### Finding the biaxial strain in the (0001) plane that gives BN (P6_3/mmc) the wanted minimum direct gap

Here's the question: at which biaxial strain in the (0001) plane does the minimum direct gap of BN (P6_3/mmc) reach 3.520 eV, to within 0.030 eV? We answer it with LDA calculations in SIESTA 5.4.2. Our options for the calculation are -4.5, -3, -1.5 and 0 %. Any answer has to be one of these.

Our first run is at 0 %, and it returns 3.177 eV. Because the first run used an extreme setting and undershot, every remaining candidate lies on the same side. Next up is −1.5 %, and it comes out at 3.309 eV. If the change were linear, the target would be at about −3.9 %. Nearest to that is −4.5 %, and the run there gives 3.573 eV. With the target somewhere between −4.5 % and −1.5 %, we pick −3 % between them, and the result is 3.446 eV. That leaves us with no match. The neighbours −4.5 % and −3 % straddle 3.520 eV without either meeting the tolerance. Closest is −4.5 %, with 3.573 eV. If we just draw a straight line between their results, it reaches 3.520 eV around −3.9 %.